We looked for the strain along [001] under uniaxial stress at which the volume per atom of PbTe (rock salt) comes to 33.4 Å³, allowing a tolerance of 0.1 Å³. Each run used PBEsol in Quantum ESPRESSO 7.5. Calculations are available only at the following settings: -1.2, 0, +1.2 and +2.4 %.

A first calculation at +2.4 % yields 34.1 Å³. The value so far is too high. Since stretching a crystal usually gives it more volume, the next setting to try is +1.2 %, which gives 33.7 Å³. A straight-line estimate through the last two runs lands at about +0.3 %. Since 0 % is the nearest available setting, that was run next, giving 33.3 Å³. That meets the target within the tolerance, which ends the search after three runs.